Target: a minimum direct gap of 0.46 eV, within 0.08 eV. The candidates are 9 crystals that contain cadmium. We run PBEsol calculations in VASP 6.6.1, one crystal after another. Earlier calculations give the volume per atom of each candidate. The table below lists them.

```
candidate     structure  volume per atom (Å³)
Mg3CdSe4           Amm2                  27.9
ZnCd2Se3           Imm2                  26.1
Mg3Cd2O5           R-3m                  10.8
Cd2SiGeN4          P2_1                  12.4
NaInCd2Se4        I-42m                  29.2
CdSiGeSnO7           P1                  12.5
Cd4Pb2Te3Se3       P3m1                  34.4
Cd5HgSe2S4         P3m1                  26.1
CdAl2O4            Cmcm                   9.5
```

Earlier results for crystals that contain cadmium show a trend. Those with a larger volume per atom mostly have a smaller minimum direct gap. We use this to guide the choice.

1. The first candidate is ZnCd2Se3. Its minimum direct gap comes out as 0.62 eV.
2. Since the value is too high, we look for a larger volume per atom. Mg3CdSe4 has 27.9 Å³. It gives 1.80 eV.
3. The result for Mg3CdSe4 moved away from the target, against the rule of thumb. So the volume per atom is not all that matters. Since the value is too high, we look for a larger volume per atom. Cd4Pb2Te3Se3 has 34.4 Å³. It gives 0.42 eV.

This crystal matches the target within the tolerance. The search is done.